## Identification among films with (111) faces of a crystal with a given minimum direct gap

From a set of 8 films with (111) faces, a crystal with a minimum direct gap of 0.71 eV (tolerance 0.10 eV) is sought. The calculations are carried out with LDA in Quantum ESPRESSO, for one candidate at a time.

Previous calculations give the following values of the mean nearest-neighbour distance for the candidates.

```
candidate,crystal structure,film,mean nearest-neighbour distance (Å)
Cu2O(111),Pn-3m,12.1 Å,1.807
K2Se(111),antifluorite,12.9 Å,3.216
Cs2TeCl6(111),Fm-3m,5.8 Å,2.742
CaF2(111),fluorite,9.2 Å,2.294
Ag6SeO2(111),–,"8 Å, Se at the surface",2.093
Ag6SO2(111),–,"8 Å, S at the surface",2.069
Ag2O(111),–,"8 Å, O at the surface",2.021
PbF2(111),fluorite,17.0 Å,2.454
```

Among films with (111) faces, earlier results indicate that a larger mean nearest-neighbour distance mostly goes with a larger minimum direct gap. The choice of candidates follows this trend. Cs2TeCl6(111) is taken as the starting candidate, and its minimum direct gap is found to be 2.81 eV. Too high, so CaF2(111) is tried next, with a smaller mean nearest-neighbour distance of 2.294 Å. Its result is 7.08 eV. The calculation for CaF2(111) does not follow the rule of thumb, as the result moves away from the target. Other factors besides the mean nearest-neighbour distance therefore play a part, and further candidates are examined. With the value too high, Cu2O(111) is chosen next for its smaller mean nearest-neighbour distance of 1.807 Å. The calculation returns 0.59 eV. With the value too low, Ag2O(111) is chosen next for its larger mean nearest-neighbour distance of 2.021 Å. The calculation returns 0.66 eV. After four runs, Ag2O(111) is found to meet the 0.71 eV target, with a calculated value of 0.66 eV.